The search covers 13 crystals that contain selenium. Target: a minimum direct gap of 0.661 eV, within 0.040 eV. Each candidate is calculated in turn, with r2SCAN+D4 in VASP. The structures were relaxed beforehand with PBE+D3(BJ). Below, each candidate appears with its known mean atomic mass.

```
candidate	structure	mean atomic mass (u)
Ga3InSe4	P3m1	80.0
GaIn3Se3S	Cm	85.4
InSbTe2Se	R3m	114.2
GaIn3Te2Se2	P3m1	103.4
GaInTeSe	P-6m2	97.8
As2Se3	Pnma	77.4
Bi2Sb2Te3Se3	Pm	128.1
BiSbTeSe2	R3m	123.3
Al2Se3	P-3m1	58.2
In4TeSeS2	P3m1	91.2
Bi2TeSe	P3m1	156.1
In2Se3	Pnma	93.3
Ga2In4Se5S	Cm	85.5
```

The choice is guided by earlier results for crystals that contain selenium. There, a higher mean atomic mass usually means a smaller minimum direct gap. The opening candidate, GaIn3Te2Se2, yields 0.187 eV. The result falls short of the target. So the search moves to a lower mean atomic mass, picking As2Se3 (77.4 u). The result is 0.926 eV. Linear estimate for the mean atomic mass: about 86.7 u. Nearest remaining candidate: Ga2In4Se5S, at 85.5 u. Result: 0.864 eV. The result is too high. Next is In2Se3, with a higher mean atomic mass (93.3 u). It gives 1.245 eV. The result for In2Se3 moved away from the target. This goes against the rule of thumb. The mean atomic mass alone does not decide the outcome. As the result is above the target, GaInTeSe was chosen next for its higher mean atomic mass (97.8 u). This gives 0.669 eV. The result matches 0.661 eV. This crystal is the answer.